At what biaxial strain in the (001) plane does the minimum direct gap of CaF2 (fluorite) reach 6.866 eV, within 0.040 eV? We answer this with calculations using PBE in Elk. The crystal structures used here had been relaxed beforehand with PBEsol. Only the following settings are available for runs: 0, +1.5, +3 and +4.5 %.

At 0 %, the starting point, the result is 7.675 eV.

The result at the extreme setting exceeds the target, which leaves settings on a single side. Of these, +3 % is the next to run, and it returns 7.156 eV.

If the value changes linearly, the target lies at about +4.7 %. So we take +4.5 %, the nearest setting, and find 6.886 eV.

This result is close enough to the target of 6.866 eV, and we stop here after three runs.